For AlAs (zinc blende), we look for the pressure that brings the minimum direct gap to 2.977 eV, allowing a tolerance of 0.030 eV. Each run is a calculation with G0W0@LDA in ABINIT. Before these calculations, the structures had been relaxed with a different method, PBE. It is worth stating the constraint explicitly: the only settings available for runs are 0, 2, 4 and 6 GPa.

At 0 GPa, the starting point, the result is 2.302 eV. The first run used a setting at one end of the available range, and its value came out too low. Only settings on one side remain, so the next run uses 4 GPa. It gives 2.783 eV. The straight line through the two most recent results crosses the target close to 5.6 GPa. So we run at 6 GPa, the nearest setting, and get 2.992 eV. This is within the tolerance, and the search is complete after three runs.

Set out in sequence, the runs just described are as follows.

| pressure (GPa) | minimum direct gap (eV) |
|---|---|
| 0 | 2.302 |
| 4 | 2.783 |
| 6 | 2.992 |